The volume per atom of Ti2MoN3 (Immm) depends on the pressure. We look for the pressure at which it equals 9.591 Å³, within 0.020 Å³. All runs use r2SCAN in VASP. The calculations are limited to the settings 0, 4, 8 and 12 GPa.

At 0 GPa, the calculation gives 9.704 Å³. Physics helps here: pressure lowers the volume per atom. The current value is too high. So we move to 8 GPa. Its result is 9.471 Å³. A straight line through the last two runs reaches the target at about 3.9 GPa. The nearest available setting is 4 GPa. It gives 9.584 Å³. That is close enough to 9.591 Å³. No further run is needed.